**Biaxial strain in the (110) plane as a control on the minimum optical phonon frequency of Ti2N (rutile)**

My aim in this section is to find the biaxial strain in the (110) plane at which Ti2N (rutile) attains a minimum optical phonon frequency of 76.98 cm⁻¹, to within 1.00 cm⁻¹. The calculations were done with r2SCAN, using the unnamed plane-wave code. The available data are limited to the settings -3, -2, -1 and 0 %.

The first run, at 0 %, gives 79.22 cm⁻¹.
I began at one end of the range of settings, and the result there was too high. All remaining candidates lie on the opposite side, so the second run uses −2 %. It gives 62.16 cm⁻¹.
The results at −2 % and 0 % fall on either side of the target. A run at −1 %, between them, gives 73.16 cm⁻¹.
I have to conclude that none of the available settings is within the tolerance. The results for the neighbours −1 % and 0 % bracket the target of 76.98 cm⁻¹. Of these, 0 % comes closest, giving 79.22 cm⁻¹. A straight line through the two results would meet the target at roughly −0.4 %.

For reference, I collect every run from this section in the following table, in the order in which they were carried out.

```
strain (%)  min. optical phonon at Γ (cm⁻¹)
0                                     79.22
−2                                    62.16
−1                                    73.16
```